The target is a lattice parameter a of 3.755 Å for AlCoAg2 (P4/mmm), within 0.002 Å. The setting to vary is pressure. Each run uses PET-OMAD-S in UPET. The settings at which a calculation may be performed are restricted to 0, 2, 4 and 6 GPa.

The first run is at 4 GPa. It gives 3.740 Å. So far the result was too low. It is known that pressure usually shortens the lattice parameters. That pointed to 0 GPa as the next setting. The run gave 3.770 Å. Draw a straight line through the last two results. It meets the target near 2.0 GPa. The closest setting is 2 GPa, which gives 3.754 Å. This is within the tolerance. The search ends here.